The volume per atom of BaSrCu2O4 (Amm2) depends on the strain along [100] under uniaxial stress. We look for the setting that gives 16.09 Å³, within 0.01 Å³. Each run uses MACE-MPA-0 in MACE 0.3.16. We can run the calculation only at -1.6, -0.8, 0, +0.8 and +1.6 %.

The first run, at 0 %, gives 15.96 Å³. Here stretching a crystal usually gives it more volume. Our result is too low, so +0.8 % is the sensible next step. It yields 16.02 Å³. Fit a straight line to the last two points. It predicts the target at about +1.73 %. At +1.6 %, the nearest setting, we obtain 16.08 Å³. This is close enough. We end the search here.